Among 12 germanium-doped crystals, I look for one with a substitution energy of 0.919 eV, within 0.090 eV, calculating one candidate at a time with PBEsol in GPAW.

Earlier calculations give the change in volume per atom for each candidate, listed below.

| candidate | crystal structure | defect | change in volume (%) |
|---|---|---|---|
| Co2NiSi6 | P-3m1 | Ge-doped, cell of 36 atoms | 0.60 |
| Ga3AlAs4 | P-4m2 | Ge-doped, +1% biaxial strain in the (001) plane, cell of 32 atoms | 0.41 |
| GaInAs2 | P-4m2 | Ge-doped, cell of 32 atoms | -0.40 |
| Be4GaRe | F-43m | Ge-doped, cell of 48 atoms | -0.10 |
| Ta6SnPb | Pm-3 | Ge-doped, cell of 32 atoms | -1.20 |
| Al5GaSb2As4 | Cm | Ge-doped, cell of 24 atoms | 0.96 |
| TiAl4Cu | I4/mmm | Ge-doped, cell of 24 atoms | -0.70 |
| ZnSiAsP | Cc | Ge-doped, cell of 32 atoms | 0.63 |
| GaCuSe2 | I-42d | Ge-doped, cell of 32 atoms | 0.96 |
| LiBC | P6_3/mmc | Ge-doped, cell of 54 atoms | 3.57 |
| CoSi | P2_13 | Ge-doped, cell of 32 atoms | 0.78 |
| Ti2NbAl12Mo | Pmmm | Ge-doped, cell of 32 atoms | -0.17 |

The choice follows a trend from earlier results for germanium-doped crystals: a larger change in volume per atom mostly comes with a higher substitution energy.

1. Ge-doped Al5GaSb2As4 goes first, at 1.409 eV.
2. That is too high, so I take a crystal with a smaller change in volume per atom next: Ge-doped ZnSiAsP, whose change in volume per atom is 0.63 %. It gives 0.300 eV.
3. Going by a straight line through the last two results, the target lies near a change in volume per atom of 0.81 %. The closest remaining candidate is Ge-doped CoSi, at 0.78 %, which gives 0.970 eV.

That is within the tolerance, so this is the crystal the search was for.